For Cs2AgSbCl6 (Fm-3m), the aim is a volume per atom of 31.708 Å³, within 0.009 Å³, by adjusting the strain along [001] under uniaxial stress. Each run is calculated with PBE in VASP. No settings other than -3, -2, -1 and 0 % were accessible to the calculations.

The first run, at 0 %, gives 31.786 Å³. It is known that stretching a crystal usually gives it more volume. As the current value is too high, the next run uses −1 % and gives 31.703 Å³. This is close enough to the target, and two runs suffice.